### Screening of crystals that contain cadmium for a target mean nearest-neighbour distance

Sought: a crystal, out of 13 crystals that contain cadmium, whose mean nearest-neighbour distance is within 0.0300 Å of 2.6241 Å. Method: PET-MAD-S 1.6. Program: UPET 0.3.1. One candidate per run. The mean atomic mass of each candidate is already known:

| candidate | mean atomic mass (u) |
|---|---|
| CdHgSn3Se5 (Cm) | 106 |
| Cd3Si3B2C2 (P-6m2) | 47 |
| CdAs (wurtzite) | 94 |
| CdHgTeSe (P3m1) | 130 |
| CdCu6Cl8 (Fm-3m) | 52 |
| Cd4Te3Se (P-4m2) | 114 |
| MgCd4O5 (P6_3mc) | 55 |
| CdPbTeSe (R3m) | 132 |
| CdHgS2 (C2) | 94 |
| CdAg (WC type) | 110 |
| CdAg2Sn (Heusler) | 112 |
| Cd6Te3SeS2 (Cm) | 100 |
| CdSnSeS (P4/mmm) | 86 |

Among crystals that contain cadmium, a higher mean atomic mass mostly goes with a larger mean nearest-neighbour distance, according to earlier results. The choice of the next candidate follows this trend.

Run 1: CdHgTeSe, mean nearest-neighbour distance 2.7220 Å. The value is above the target. The next candidate, Cd4Te3Se, has a lower mean atomic mass (114 u) and gives 2.7790 Å. With Cd4Te3Se, the result moved away from the target instead of toward it. The mean atomic mass alone does not decide, and the search is continued. Since the result exceeds the target, the search turns to Cd6Te3SeS2, whose mean atomic mass is lower, at 100 u. Its result is 2.6450 Å. This crystal satisfies the tolerance for the target value 2.6241 Å, which ends the search after three runs.